We have 13 aluminium-doped crystals to choose from. We want one with a maximum gap near the Fermi level of 2.791 eV, give or take 0.200 eV. Each candidate is calculated in turn with r2SCAN in the unnamed plane-wave code. We already know the distance to the site's neighbours of each candidate from earlier calculations:

| candidate | crystal structure | defect | mean distance to neighbours (Å) |
|---|---|---|---|
| GeC | wurtzite | Al-doped, cell of 48 atoms | 2.0018 |
| ZrSiC2 | R3m | Al-doped, cell of 28 atoms | 2.1162 |
| BaNi2As2O8 | R-3 | Al-doped, cell of 52 atoms | 1.9136 |
| Si3SnO8 | Immm | Al-doped, cell of 48 atoms | 1.8984 |
| Rb2SnCl6 | Fm-3m | Al-doped, cell of 36 atoms | 2.3185 |
| Mg2SiSnO6 | R3 | Al-doped, cell of 70 atoms | 1.9206 |
| ZrPdSn | half-Heusler | Al-doped, cell of 24 atoms | 2.6923 |
| SiO2 | P3_221 | Al-doped, cell of 54 atoms | 1.7296 |
| SiGe3 | R3m | Al-doped, cell of 64 atoms | 2.4434 |
| Zn2GaCuS4 | I-42m | Al-doped, cell of 32 atoms | 2.2875 |
| MgZn6Te7 | R3m | Al-doped, cell of 42 atoms | 2.6917 |
| Mg2Zn2Hg3Te7 | Cm | Al-doped, cell of 28 atoms | 2.6784 |
| Ba2ZrSnO6 | Fm-3m | Al-doped, cell of 40 atoms | 1.9905 |

Earlier results give us a rule of thumb for aluminium-doped crystals. When the distance to the site's neighbours is larger, the maximum gap near the Fermi level is mostly smaller. This guides which candidate we try. We start with Al-doped ZrPdSn. The result is 0.599 eV. Too low. The next candidate should have a smaller distance to the site's neighbours. We choose Al-doped Zn2GaCuS4, whose distance to the site's neighbours is 2.2875 Å, and get 1.651 eV. Draw a straight line through the last two results. It reaches the target near a distance to the site's neighbours of 1.8488 Å. The closest remaining candidate is Al-doped Si3SnO8 (1.8984 Å), and it gives 4.549 eV. A linear estimate through the last two points gives a distance to the site's neighbours of about 2.1344 Å. Among the remaining crystals, Al-doped ZrSiC2 is nearest (2.1162 Å). We get 1.402 eV. The linear estimate from the last two results is a distance to the site's neighbours of about 2.0201 Å. Al-doped GeC, at 2.0018 Å, is the nearest one left. Its result is 2.699 eV. This is the crystal we were looking for.